For KNaGeAs2 (Ima2), we look for the biaxial strain in the (001) plane giving a volume per atom of 28.719 Å³, accepting results within 0.030 Å³. The calculations use PBE in VASP 6.6.1. The permitted settings are fixed at -1.5, -1, -0.5 and 0 %, and no other values can be requested.

At 0 %, the initial run yields 29.256 Å³.
Because stretching a crystal usually gives it more volume and the current value is too high, the workflow selects −1 % as the next setting. It returns 28.903 Å³.
A linear estimate from the last two results puts the target at roughly −1.52 %, so the next run is at −1.5 %. It gives 28.732 Å³.
This lies within the tolerance, so the search ends.